A wanted elastic constant C11 among crystals that contain calcium: work so far

The task is to find, among 12 crystals that contain calcium, a crystal whose elastic constant C11 is 45.80 GPa to within 8.00 GPa. Each candidate is calculated separately using VASP with PBE. Here are the known values of the volume per atom for the candidates, taken from earlier calculations.

| candidate | volume per atom (Å³) |
|---|---|
| CaSnSO2 (P4/mmm) | 17.05 |
| Ca6BiPCl6 (P4/mmm) | 29.05 |
| CsCaCl3 (cubic perovskite) | 32.65 |
| Ca2ZnCdS4 (P4/mmm) | 21.32 |
| Ca2Si (antifluorite) | 30.71 |
| Ca2ZnCdSe4 (P4/mmm) | 24.39 |
| CaPd2 (cubic Laves) | 19.32 |
| CaY (CsCl type) | 35.76 |
| CaRuO3 (cubic perovskite) | 12.02 |
| CaBe2CS (P3m1) | 12.96 |
| Ca4Al6SO12 (I-43m) | 16.36 |
| CaPt2 (cubic Laves) | 19.11 |

For crystals that contain calcium, the elastic constant C11 is mostly lower where the volume per atom is larger, according to earlier results. This guided my choice.

1. The first candidate is Ca2ZnCdSe4, with an elastic constant C11 of 101.53 GPa.
2. Above target, so the next candidate is Ca2Si, with a larger volume per atom of 30.71 Å³. It gives 82.96 GPa.
3. Since the result is too high, I moved to CaY, whose volume per atom is larger at 35.76 Å³. The result is 33.43 GPa.
4. Drawing a straight line through the two latest results suggests a volume per atom of roughly 34.50 Å³. The closest remaining crystal is CsCaCl3, at 32.65 Å³, which yields 51.18 GPa.

This crystal meets the target of 45.80 GPa, and I stopped the search here.